The aim is to find, among 8 crystals of space group P1, one with a band gap of 2.82 eV (tolerance 0.20 eV). Each candidate is calculated in turn with WC in Quantum ESPRESSO 7.5. These calculations use structures relaxed with PBEsol.

Each candidate with its known mean atomic mass:

```
candidate      mean atomic mass (u)
Ga2In4Sb3AsP2                  91.7
ZrTi2Si3O12                    25.7
ZrHf2Si3O12                    40.2
K8TiPbO8                       38.7
Al3Ga2InAs3P3                  54.4
NaLi7HfO6                      23.1
Li6Sb2Se3S3                    44.2
SiO2                           20.0
```

Earlier results show that, for crystals of space group P1, the band gap is mostly smaller when the mean atomic mass is higher. This guides which candidate comes next.

First up is SiO2: 5.65 eV. Above the target, hence Al3Ga2InAs3P3 next, whose mean atomic mass of 54.4 u is higher. Result: 0.99 eV. A linear estimate from the last two results points to a mean atomic mass near 40.9 u, so we take ZrHf2Si3O12 (40.2 u), the nearest remaining, and get 4.75 eV. By a straight line through the last two results, the target lies at a mean atomic mass of about 47.5 u. The closest remaining crystal, Li6Sb2Se3S3 (44.2 u), gives 1.83 eV. After four runs, the search stops without a find. Going by the results and the search rule, the mean atomic mass should be between 40.2 u and 44.2 u, and none of the remaining candidates has a value in that range. The closest was Li6Sb2Se3S3, with 1.83 eV.